We sought the share of Cd replaced by Zn at which the lattice parameter b of Cd4Te2SeS (Pmm2) reaches 8.50 Å, within 0.03 Å, using PBE calculations in CP2K. The accessible settings are restricted to 0, 25, 50, 75 and 100 %.

The starting point was 100 %, which gave 8.38 Å. Starting at the limit of the range, the first run gave too low a value. The remaining settings all lie on one side of it. Of these, 50 % comes next. Its run gives 8.74 Å. A linear estimate from the last two runs places the target near 83 %. We used the nearest available setting, 75 %, and obtained 8.49 Å. This lies within the tolerance of the target value. No further runs are needed.